To identify which of 11 crystals that contain aluminium had a band gap of 3.2 eV within 0.1 eV, the candidates were calculated individually with rev-vdW-DF2 in CP2K 2026.2.

The table below gives the formation energy of every candidate, as known from previous calculations.

| candidate | structure | formation energy (eV/atom) |
|---|---|---|
| LaAl8Cu4 | I4/mmm | -0.3081 |
| AlTlSe2 | I4/mcm | -0.7866 |
| Ti3Al2W3C4 | P-3m1 | -0.5605 |
| AlCu2Ag | P-6m2 | 0.1733 |
| ScAlBN3 | P3m1 | -0.9457 |
| Al2GaInN4 | P-42m | -0.8607 |
| Sr2AlPd2 | Fdd2 | -0.6833 |
| Al3Ga2B3N8 | Pm | -1.0246 |
| Al2Ga3InN6 | P31m | -0.8396 |
| TiNbAlC | P-6m2 | -0.7123 |
| ScAlN2 | P3m1 | -1.6252 |

For crystals that contain aluminium, previous results indicated that the formation energy and the band gap mostly moved in opposite directions, those with a higher formation energy having a smaller band gap. This informed the selection.

Ti3Al2W3C4 was calculated first, and its band gap was found to be 0.0 eV. Being too low, the result led to the choice of ScAlN2, a crystal with a lower formation energy of -1.6252 eV/atom, which yielded 3.2 eV. This result identified the crystal that had been sought, after two runs.